Consider 11 crystals of space group P6/mmm. Using PET-OMat-S in UPET 0.3.1, we calculate the mean nearest-neighbour distance candidate by candidate until one reaches 2.52 Å within 0.04 Å.

We begin with the mean atomic mass, already known for each candidate and collected in the table.

| candidate | mean atomic mass (u) |
|---|---|
| WMoO6 | 47 |
| LaZn3Pb2 | 125 |
| YCo3B2 | 48 |
| LiC6 | 11 |
| VAl2 | 35 |
| RhPb | 155 |
| Mg2ReB6 | 33 |
| NbB2 | 38 |
| GdCo3Ni2 | 75 |
| LaOs3Pb2 | 187 |
| LaNi3Cu2 | 74 |

Earlier results give a useful hint here. For crystals of space group P6/mmm, a higher mean atomic mass mostly goes together with a larger mean nearest-neighbour distance, so we can use the mean atomic mass of each candidate to guide the choice. The first candidate is RhPb, and its mean nearest-neighbour distance comes out as 2.82 Å. This is too high, so we turn to a crystal with a lower mean atomic mass: LaZn3Pb2, whose mean atomic mass is 125 u. It gives 3.05 Å. Contrary to our rule of thumb, LaZn3Pb2 takes us further from the target. Clearly the mean atomic mass does not decide everything, and the search goes on. We are above the target and therefore move to a lower mean atomic mass. For YCo3B2, at 48 u, we find 2.22 Å. Joining the last two results by a straight line, we expect the target near a mean atomic mass of 76 u. The closest remaining candidate is GdCo3Ni2, at 75 u, which yields 2.50 Å. The result meets the condition, so this is the crystal sought, found after four runs.